**Finding the biaxial strain in its plane at which ZrBrN (single layer) reaches a target minimum direct gap**

Calculations with LDA in VASP 6.6.1 are used to determine the biaxial strain in its plane at which the minimum direct gap of ZrBrN (single layer) equals 1.849 eV, within a tolerance of 0.020 eV. Runs are available at -2, -1, 0, +1 and +2 % and at no other settings.

The first run, at 0 %, gives 1.761 eV. The value is below the target, and one run alone does not indicate the direction of change. A second run at -1 % gives 1.862 eV. The result falls within the tolerance, and the search stops after two runs.